## Pressure as a control of the band gap in Al2GaInO6 (R3)

For Al2GaInO6 (R3), we seek the pressure giving a band gap of 3.229 eV, with a tolerance of 0.010 eV, from PBEsol calculations carried out in VASP. Calculations are available only at 0, 2, 4 and 6 GPa.

We begin at 0 GPa, which gives 3.155 eV. Because the first run, at the end of the range, produced a value below the target, the search continued on the only side left. The run at 4 GPa gave 3.301 eV. A straight line through the last two runs reaches the target at about 2.0 GPa. The nearest available setting, 2 GPa, gives 3.229 eV. This result lies within the tolerance, which ends the search after three runs.